Using HSE06 in VASP, we calculate the electron affinity of 13 films that contain gallium one by one until a value of 3.2 eV, within 0.1 eV, is found. Before these calculations, the structures were relaxed with a different method, PBEsol.

For each candidate, the band gap is already known from earlier calculations, and we list it below.

\begin{tabular}{lrrr}
\hline
candidate & crystal structure & film & band gap (eV) \\
\hline
Al4GaAs5(100) & I-4 & 18.0 Å & 1.23 \\
Ga4InP5(11-20) & R3m & 5.9 Å & 1.04 \\
GaAgTe2(110) & I-42d & 4.5 Å & 2.61 \\
GaCuTe2(110) & – & 8 Å, Te at the surface & 1.60 \\
GaInSbAs(11-20) & R3m & 10.8 Å & 1.23 \\
Al2GaSb3(11-20) & P3m1 & 4.4 Å & 1.95 \\
AlGaSbP(11-20) & P3m1 & 16.4 Å & 1.10 \\
GaP(110) & – & 8 Å, P at the surface & 1.89 \\
Al4GaSb5(11-20) & R3m & 8.7 Å & 1.24 \\
Ga2PN(100) & Pmn2\_1 & 7.0 Å & 2.95 \\
Ga2HgSe2(010) & – & 9 Å, Se at the surface & 1.40 \\
AlGa4P5(11-20) & R3m & 7.7 Å & 1.92 \\
Ga2SbAs(110) & – & 9 Å, As at the surface & 1.25 \\
\hline
\end{tabular}

Among films that contain gallium, a larger band gap mostly goes with a smaller electron affinity, as earlier results show. This tells us which candidates to try first.

The first candidate is Ga4InP5(11-20). Its electron affinity is 4.7 eV. The result lies above the target, and we therefore turn to a crystal with a larger band gap: GaAgTe2(110), whose band gap is 2.61 eV. It gives 3.4 eV. A linear estimate based on the last two points places the target at a band gap of roughly 2.85 eV. We therefore calculate Ga2PN(100), whose band gap of 2.95 eV is closest, and obtain 3.2 eV. This is close enough to the target of 3.2 eV, so this is the crystal we set out to find.